### Finding the pressure that gives NbSi2 (P6_422) a chosen shortest interatomic distance

For NbSi2 (P6_422), we search for the pressure that brings the shortest interatomic distance to 2.563 Å, accepting any result within 0.001 Å. All runs use r2SCAN in the unnamed code. Runs are available at -2, -1, 0, 3, 7, 15, 30, 50, 75 and 100 GPa and at no other settings.

The first run, at 0 GPa, gives 2.560 Å. The value obtained so far is too low. Since pressure usually brings the atoms closer together, the next run uses −1 GPa, which gives 2.563 Å. That is within the tolerance, and the search stops here, after two runs in total.